**On the choice of pressure that gives Pr2CuO4 (I4/mmm) a desired change in volume per atom**

For Pr2CuO4 (I4/mmm), the aim is to find the pressure at which the change in volume per atom comes to -4.1 % within 0.3 %. Calculations with PET-OMat-S, carried out in UPET, settle the matter. The calculations, however, can be carried out only at the settings 2.5, 5, 7.5 and 10 GPa, and the answer must therefore be sought among these values.

The search opens with a run at 5 GPa, which gives -3.5 %. The value is above the target, and a single run leaves open which way to go. A further run is therefore made at 7.5 GPa, with the result -5.1 %. Although the results for 5 GPa and 7.5 GPa, which are neighbours among the available settings, bracket -4.1 %, neither falls within the tolerance, and the search closes without success. The closer result belongs to 5 GPa, at -3.5 %, and a linear interpolation places the target at roughly 5.9 GPa.